We searched among 15 crystals of four elements for one with an effective hole mass of 0.786 mₑ, within 0.100 mₑ, calculating the effective hole mass of one candidate at a time with PBEsol in VASP.

The table below lists the band gap of each candidate, taken from earlier calculations.

| candidate | structure | band gap (eV) |
|---|---|---|
| LiV4BiO12 | P-1 | 1.5 |
| NaLaZn4P4 | P2/m | 0.4 |
| Zn2Cd2TeSe3 | R3m | 0.4 |
| SrHfGa2O6 | R32 | 3.3 |
| Sc2Zn2CdO6 | R3m | 1.4 |
| Cs4NbGaCl12 | R-3m | 0.7 |
| ZrAl2PbO6 | P4/mmm | 1.8 |
| La2TaNbO8 | P2 | 3.5 |
| Al2Ga2SbAs3 | C2 | 0.7 |
| LaYGa2O6 | I-42m | 3.6 |
| NaCSN | Pbcm | 4.1 |
| Al8Sb4AsP3 | I-4m2 | 0.5 |
| Ba2InSbS5 | Cmc2_1 | 1.1 |
| ScGaBi2O6 | R-3 | 2.6 |
| HfSiGe4N8 | C2/m | 1.0 |

Earlier data on crystals of four elements showed a larger band gap mostly paired with a larger effective hole mass. The next candidate was chosen with this in mind.

1. For the first candidate, Al2Ga2SbAs3, the calculation gave 0.132 mₑ.
2. The value lay below the target, so the search moved to a larger band gap. For LiV4BiO12, with 1.5 eV, the calculation gave 1.002 mₑ.
3. According to a straight line through the two latest points, the target corresponded to a band gap near 1.3 eV. We chose Sc2Zn2CdO6, whose band gap of 1.4 eV came closest, and obtained 1.042 mₑ.
4. For Sc2Zn2CdO6, the result went the wrong way despite the rule of thumb. Clearly band gap was not all that mattered, and the search continued. Being too high, the result led to the choice of HfSiGe4N8, a crystal with a smaller band gap of 1.0 eV, which yielded 0.449 mₑ.
5. Treating the last two results as lying on a straight line suggested a band gap of about 1.2 eV, so Ba2InSbS5, with 1.1 eV, was calculated next, yielding 0.710 mₑ.

At 0.710 mₑ, the result for Ba2InSbS5 met the target, and five runs had been needed in all.